Hf2TiMoC4 (C2/m): finding the strain along [010] under uniaxial stress that gives a chosen density

The question is which strain along [010] under uniaxial stress gives Hf2TiMoC4 (C2/m) a density of 10.363 g/cm³, to within 0.004 g/cm³. I answered it with PBEsol calculations in GPAW 26.7.0. Runs are only available at -1.5, -1, -0.5 and 0 %.

At 0 % the result is 10.276 g/cm³. Stretching a crystal usually lowers its density. With the current value too low, that points to −0.5 %, and the run there gives 10.305 g/cm³. A linear estimate from the last two runs points to about −1.50 %, so I ran the nearest setting, −1.5 %: 10.362 g/cm³. That is close enough, so the search stops after three runs.